Target: a volume per atom of 10.856 Å³ for TiTa4NbC6 (P3m1), within 0.006 Å³. Setting varied: strain along [0001] under uniaxial stress. Method: PBEsol in VASP. Values are available at 0, +0.8, +1.6 and +2.4 %. Other settings have no entries.

We start at 0 %. This gives 10.812 Å³. The current value is too low. The next setting is +1.6 %, because stretching a crystal usually gives it more volume. The result is 10.897 Å³. A linear estimate from the last two runs gives about +0.83 %. We run at the nearest setting, +0.8 %, and get 10.855 Å³. This is close enough to 10.856 Å³. The search is complete.

The following table gives every run in order.

```
strain (%)  volume per atom (Å³)
0                         10.812
1.6                       10.897
0.8                       10.855
```